### Mean nearest-neighbour distance of ScAl3C3 (P6_3/mmc) as a function of biaxial strain in the (0001) plane

For ScAl3C3 (P6_3/mmc), the biaxial strain in the (0001) plane that gives a mean nearest-neighbour distance of 2.068 Å within 0.001 Å is determined with PBEsol, using GPAW 26.7.0. Runs are possible only at the following settings: 0, +0.75, +1.5 and +2.25 %.

The initial calculation is performed at +1.5 % and yields 2.076 Å. The value obtained so far is too high. Since stretching a crystal usually moves its atoms apart, 0 % was run next, and 2.061 Å was obtained. A linear estimate from the last two runs places the target at about +0.70 %. The run is made at +0.75 %, the nearest available setting, and gives 2.068 Å. At +0.75 %, the value of 2.068 Å lies within the tolerance of the target, and the search is ended after three runs.